The aim is to find the share of Ba replaced by Sr at which Ba2In2O5 (Ima2) has a density of 5.81 g/cm³, to within 0.03 g/cm³. Calculations were carried out with PBE in SIESTA. The available settings are limited to 0, 25, 50, 75 and 100 %.

A first calculation at 25 % gives a value of 5.94 g/cm³.

A second run at 75 % is needed to find the direction, since the value so far is too high. It returns 5.65 g/cm³.

Fitting a straight line to the two most recent points suggests about 47 %. The closest setting that can be used is 50 %, where the result is 5.79 g/cm³.

This result is close enough to the target, within the stated tolerance, and the search ends at this point.